### Finding a crystal with a chosen band gap among crystals that contain arsenic

The task is to find, among 9 crystals that contain arsenic, a crystal with a band gap of 0.52 eV to within 0.05 eV. Each candidate is calculated in turn with HISS in the unnamed code. Before these calculations, the structures had been relaxed with r2SCAN.

The mean atomic mass is already known for every candidate and is listed in the table below.

```
candidate,structure,mean atomic mass (u)
AlGa3Sb2As2,Cmm2,78.7
GaIn2SbAs2,I-4m2,95.2
In4AsP3,P-43m,78.4
CuSiAsS,R3m,49.7
Ga6SbAs3P2,P3m1,68.9
Hf4BiAsP2,P-6m2,132.5
In6AsN5,P31m,69.5
BaRh2As2,I4/mmm,98.6
BaNi2As2,I4/mmm,80.9
```

For crystals that contain arsenic, earlier results indicate that the band gap is mostly smaller where the mean atomic mass is higher, and the search made use of this.

1. We begin with In6AsN5, which gives 0.91 eV.
2. With the result too high, the search moves to AlGa3Sb2As2, whose mean atomic mass of 78.7 u is higher, and obtains 1.03 eV.
3. Against the rule of thumb, the step to AlGa3Sb2As2 moved the result away from the target. The mean atomic mass is therefore not all that matters, and we carry on. Since the result lies above the target, we turn to a crystal with a higher mean atomic mass, namely BaRh2As2 (98.6 u), which yields 0.00 eV.
4. The straight line through the last two points reaches the target at a mean atomic mass near 88.6 u, and GaIn2SbAs2, whose mean atomic mass of 95.2 u is closest among those left, yields 0.52 eV.

This crystal therefore meets the target of 0.52 eV, which completes the search after four runs.